Using SevenNet-l3i5 in SevenNet 0.13.0, we search for the biaxial strain in the (001) plane at which the volume per atom of MnPt7 (Cmmm) comes to 15.37 Å³, allowing a deviation of 0.01 Å³. Our calculations admit no settings other than -1.5, -0.75, 0, +0.75 and +1.5 %.

The first run, at 0 %, gives 15.30 Å³.

So far the value is too low. Given that stretching a crystal usually gives it more volume, the search turns to +0.75 %, where the calculation yields 15.36 Å³.

At +0.75 % the result, 15.36 Å³, matches 15.37 Å³ within the tolerance. This ends the search.